This page records a search among 13 crystals that contain gallium for a volume per atom of 22.703 Å³ (tolerance 0.700 Å³). Each candidate was calculated individually with PET-OMat-S+D3(BJ) as implemented in UPET. Each candidate is listed below together with its known mean atomic mass.

| candidate | structure | mean atomic mass (u) |
|---|---|---|
| GaS | P6_3mc | 51 |
| ScAl2GaIn2N6 | Cm | 40 |
| GaIn3Se2S2 | Pm | 80 |
| GaInSe2 | Cm | 86 |
| Sc4Al2GaN7 | R3m | 29 |
| Al3Ga5Te2Se3S3 | P3m1 | 64 |
| Al3Ga3Sb3As2P | P31m | 70 |
| GaSb3Te4Se2 | Pm | 110 |
| AlGa4P5 | Cm | 46 |
| GaInSbAs | R3m | 95 |
| Ga4SeS3 | P-6m2 | 57 |
| ScAl2Ga2N5 | C2/m | 31 |
| Ga6Sb2AsP3 | C2 | 69 |

Earlier results for crystals that contain gallium show that those with a higher mean atomic mass mostly have a larger volume per atom. This tendency guides the choice of the next candidate.

The search begins with GaIn3Se2S2, which gives 26.475 Å³.

As the result exceeds the target, the search moves to a lower mean atomic mass. The next candidate, Al3Ga5Te2Se3S3 (64 u), yields 24.497 Å³.

Linear estimate from the last two points: target at a mean atomic mass of about 49 u. Closest remaining candidate: GaS, at 51 u. Result: 21.435 Å³.

The last two results define a straight line. It reaches the target at a mean atomic mass of about 56 u. Among those left, Ga4SeS3 is closest, at 57 u, and gives 22.248 Å³.

This crystal meets the target within the tolerance and is the one sought.